At which pressure does the lattice parameter b of SnF4 (C2/c) reach 4.8416 Å, within 0.0020 Å? We answer this with calculations using r2SCAN+D3(BJ) in the unnamed code. We can only run the calculations at the following settings: 0, 1, 2, 3 and 4 GPa. Values in between are not available.

The calculation at 0 GPa comes first and gives 4.8824 Å. So far the value is too high. Here some physics helps: pressure usually shortens the lattice parameters. Following that, we try 2 GPa and get 4.8599 Å. If we draw a straight line through the last two results, it hits the target at about 3.6 GPa. We run the nearest available setting, 4 GPa, and get 4.8410 Å. Good, that lies within the tolerance of the target value. The search ends here.